Exercise: at which pressure does the density of Cs2Pb2I3Cl3 (Pmm2) reach 4.544 g/cm³, within 0.020 g/cm³? Calculations with PBE in GPAW 26.7.0 answer this. The search is restricted to 0, 0.5, 1 and 1.5 GPa, since no other settings can be run.

Run 1, at 0.5 GPa, gives 4.420 g/cm³. With the value too low and given that pressure raises the density, the search moves to 1.5 GPa. Result: 4.641 g/cm³. A straight line through the last two runs reaches the target at about 1.06 GPa. The nearest available setting is 1 GPa, which gives 4.536 g/cm³. This is within the tolerance, and the search stops here, after three runs.

The complete sequence of runs is given in the table that follows.

```
pressure (GPa)  density (g/cm³)
0.5                       4.420
1.5                       4.641
1                         4.536
```